Locating a given effective electron mass among crystals that contain zinc

The aim is to identify, among 15 crystals that contain zinc, a crystal whose effective electron mass is 0.263 mₑ to within 0.010 mₑ. Candidates are calculated one after another with PBE using VASP 6.6.1. Structural relaxation was carried out separately, with PBEsol, before the properties were computed.

The minimum direct gap of each candidate is known from earlier calculations and is listed below.

| candidate | minimum direct gap (eV) |
|---|---|
| ZnCdSn2O6 (R3) | 1.436 |
| SrZnPF (P4/nmm) | 0.889 |
| SrZnNF (P4/nmm) | 1.434 |
| MgZn2CdS4 (P3m1) | 1.745 |
| ZnCdSi2Se6 (R3) | 0.621 |
| MgZnAl4O8 (F-43m) | 4.468 |
| MgZnGa4O8 (F-43m) | 3.029 |
| ZnCdSi2O6 (R3) | 3.242 |
| ZnCd3HgTe5 (Cm) | 0.482 |
| ZnTe (P6_3mc) | 1.373 |
| Zn3HgTe4 (P6_3mc) | 0.747 |
| ZnPbTe2 (R3m) | 1.472 |
| MgZnIn4O8 (F-43m) | 1.698 |
| CaMgZnO3 (P3m1) | 1.961 |
| Mg5Zn2O7 (C2/m) | 3.416 |

The search draws on a tendency seen in earlier results for crystals that contain zinc, where those with a larger minimum direct gap mostly also have a larger effective electron mass. For ZnCdSi2O6, the first crystal calculated, the effective electron mass is 0.319 mₑ. As the result exceeds the target, the next candidate should have a smaller minimum direct gap. MgZnGa4O8, with 3.029 eV, yields 0.262 mₑ. This crystal is the one that was sought, and the search ends here.